We searched 10 crystals that contain boron for a band gap of 0.653 eV within 0.100 eV, running WC in SIESTA on one candidate at a time. All structures had first been relaxed with r2SCAN.

The mean atomic mass was already known for each candidate and is listed below.

| candidate | structure | mean atomic mass (u) |
|---|---|---|
| Ga2BP3 | I-4m2 | 41 |
| InB5Sb4N2 | P3m1 | 57 |
| In5BN6 | R3 | 56 |
| Al3GaB2N6 | P3m1 | 21 |
| Al2BP3 | I-4m2 | 26 |
| LaNiBN | P4/nmm | 56 |
| B3SbAs2 | Imm2 | 51 |
| Sc2BN3 | P3m1 | 24 |
| In2BP3 | I-4m2 | 56 |
| Al5BN6 | R3 | 19 |

For crystals that contain boron, a higher mean atomic mass had mostly come with a smaller band gap in earlier results, so the search followed that trend.

The search began with Al2BP3, at 0.799 eV. Since the result was too high, we chose Ga2BP3, with a higher mean atomic mass of 41 u. It gave 0.620 eV. This crystal was the one sought, which ended the search.